Finding the strain along [001] under uniaxial stress that gives Tl2Ag2AsCl (Pmn2_1) a chosen transverse strain

At which strain along [001] under uniaxial stress does the transverse strain of Tl2Ag2AsCl (Pmn2_1) come to 0.83 %, within 0.08 %? I used PET-MAD-S 1.6 calculations in UPET to find out. The answer has to come from runs at -2, -1, +1 and +2 %, as I cannot run at any other setting.

I started at -1 %, which gives 0.44 %. The current value is too low. From physics, a crystal that is stretched in one direction usually shrinks across it. The next setting is therefore -2 %, and there the value is 0.83 %. That result lies close enough to the target of 0.83 %, and the search stops after two runs.